**Finding the strain along [1-100] under uniaxial stress at which TiSiC2 (P6_3mc) reaches a given minimum direct gap**

The minimum direct gap of TiSiC2 (P6_3mc) depends on the strain along [1-100] under uniaxial stress. We seek the setting that gives 0.945 eV, within 0.010 eV, using calculations with PBE in Quantum ESPRESSO. The admissible settings for a run are -4.5, -3, -1.5 and 0 %. No other values can be treated.

A first calculation at 0 % gives a value of 1.024 eV. The first run was made at the extreme setting, and the value obtained is too high. Only settings on one side remain, so -1.5 % is taken next. It gives 0.946 eV. The result is within the tolerance, so the target of 0.945 eV is met and no further runs are needed.